We want to find, among 8 crystals of space group P-3m1, one with a c-axis phonon-limited resistivity at 300 K of 21.29 μΩ cm (within 3.00 μΩ cm). Each candidate is calculated in turn using r2SCAN in the unnamed code.

The table below lists the Fermi velocity of each candidate, as known from earlier calculations.

| candidate | mean Fermi velocity (×10⁵ m/s) |
|---|---|
| TiMoC2 | 3.508 |
| VWC2 | 3.441 |
| TiAl | 3.982 |
| TaMo2 | 7.355 |
| TaVC2 | 3.602 |
| AuPdSn2 | 10.187 |
| W2Mo | 8.357 |
| AlAg | 8.705 |

Earlier results for crystals of space group P-3m1 suggest that a higher Fermi velocity usually goes with a lower c-axis phonon-limited resistivity at 300 K, and we use that to guide the choice.

Starting with W2Mo, the calculated c-axis phonon-limited resistivity at 300 K is 5.18 μΩ cm. That is too low, so the next candidate should have a lower Fermi velocity: TaMo2, with 7.355 ×10⁵ m/s. It gives 4.53 μΩ cm. With TaMo2 the value went the wrong way, contrary to the expected trend. The Fermi velocity clearly does not determine everything. Since the result is too low, I moved to a crystal with a lower Fermi velocity, namely TaVC2 (3.602 ×10⁵ m/s), which gives 19.71 μΩ cm. So this is the one, and the search ends after three runs.